This entry seeks, among 12 crystals of space group P3m1, one with a basal-plane lattice thermal conductivity at 300 K of 13.4 W/(m K), within 1.0 W/(m K). The basal-plane lattice thermal conductivity at 300 K is calculated for one candidate at a time with PET-OMat-S in UPET 0.3.1.

Known values of the transverse speed of sound from earlier calculations are collected for all candidates here.

```json
[
  {"candidate": "Al3Ga2InP6", "transverse speed of sound (km/s)": 3.61},
  {"candidate": "ZnCd3Te2Se2", "transverse speed of sound (km/s)": 1.72},
  {"candidate": "Cd2SeS", "transverse speed of sound (km/s)": 1.80},
  {"candidate": "YScAlN3", "transverse speed of sound (km/s)": 4.66},
  {"candidate": "Zn2Cd2Te3Se", "transverse speed of sound (km/s)": 1.71},
  {"candidate": "Mg2ZnCdO4", "transverse speed of sound (km/s)": 2.91},
  {"candidate": "AlGa2Sb2P", "transverse speed of sound (km/s)": 2.65},
  {"candidate": "Ga2InSbAs2", "transverse speed of sound (km/s)": 2.20},
  {"candidate": "Ga2InAsP2", "transverse speed of sound (km/s)": 2.86},
  {"candidate": "Zn5CdSe2S4", "transverse speed of sound (km/s)": 2.47},
  {"candidate": "ScAlN2", "transverse speed of sound (km/s)": 4.32},
  {"candidate": "Ga6SbP5", "transverse speed of sound (km/s)": 3.07}
]
```

In earlier results for crystals of space group P3m1, crystals whose transverse speed of sound is higher mostly had a higher basal-plane lattice thermal conductivity at 300 K. The search follows this rule within the family.

A first calculation, for Ga2InSbAs2, yields 5.6 W/(m K). The value is below the target. A candidate with a higher transverse speed of sound, AlGa2Sb2P at 2.65 km/s, gives 16.6 W/(m K). Linear estimate: a transverse speed of sound near 2.52 km/s. The closest remaining candidate is Zn5CdSe2S4, at 2.47 km/s, with a result of 7.7 W/(m K). For a target of 13.4 W/(m K), the results and the search rule narrow the transverse speed of sound to the range from 2.47 km/s to 2.65 km/s. No remaining candidate lies in that range. The nearest value found belongs to AlGa2Sb2P: 16.6 W/(m K).